The question here is at which biaxial strain in the (001) plane the mean nearest-neighbour distance of TaMo5N6 (C2/m) reaches 2.1891 Å, within 0.0007 Å. Calculations with MACE-MPA-0 in MACE 0.3.16 answer it. One thing to be aware of is that the setting cannot be varied freely. Runs are possible at 0, +1, +2 and +3 % and at no other values.

Starting at 0 %, the value is 2.1744 Å.

The current result is too low, and stretching a crystal usually moves its atoms apart. Putting those two together, the next setting to try was +2 %. It gave 2.1859 Å.

Drawing a straight line through the last two results puts the target at roughly +2.6 %. The closest setting I could use is +3 %, and it gives 2.1893 Å.

This result is within the tolerance, which ends the search.